# Which of the crystals that contain hafnium has the wanted formation energy

The question is which of 12 crystals that contain hafnium has a formation energy of -0.391 eV/atom, within 0.090 eV/atom. I calculate the formation energy with PBE in GPAW 26.7.0, one candidate at a time.

Earlier calculations give the volume per atom for each candidate, listed below.

\begin{tabular}{lrr}
\hline
candidate & structure & volume per atom (Å³) \\
\hline
ZrHfSn2S8 & C222 & 26.3 \\
BaHfCCl & R3m & 20.9 \\
HfNbGe2 & R-3m & 19.1 \\
HfTi2PbS6 & P4/mmm & 20.2 \\
Mg2HfTiO6 & R3m & 13.2 \\
HfSi2GeN4O2 & P1 & 14.1 \\
HfSiO4 & P-4m2 & 10.4 \\
ZrHf3C4 & Pm-3m & 12.7 \\
HfSn3S8 & R-3m & 24.2 \\
HfTaSi2 & Pmmm & 16.7 \\
Hf2Ti3NbC6 & C2/m & 11.2 \\
Hf3GeO8 & P-4m2 & 11.2 \\
\hline
\end{tabular}

Among crystals that contain hafnium, a larger volume per atom mostly goes with a higher formation energy, according to earlier results. That guides which candidate I try. I start with Hf2Ti3NbC6, which gives -0.862 eV/atom. The value is too low. Next is HfSi2GeN4O2, with a larger volume per atom of 14.1 Å³, and it gives -1.323 eV/atom. Against the rule of thumb, HfSi2GeN4O2 takes me further from the target. Clearly more than the volume per atom matters. Since the result lies below the target, I pick HfNbGe2, whose volume per atom is larger at 19.1 Å³. It gives -0.347 eV/atom. This meets the target -0.391 eV/atom within the tolerance, and the search ends with this crystal.